We searched for the biaxial strain in the (0001) plane that brought the in-plane stress of AlGa3O6 (R3) to 4.38 GPa, to within 0.90 GPa, using PBE calculations in the unnamed code. Only a fixed set of settings was available for the simulations: -2, -1, +1 and +2 %.

The search began at +2 %, which gave 8.65 GPa. The value so far was too high. Since more stretching needs more tensile stress, the next run used +1 %, which gave 4.47 GPa. This result fell within the tolerance, so no further runs were needed. In all, the search took two runs.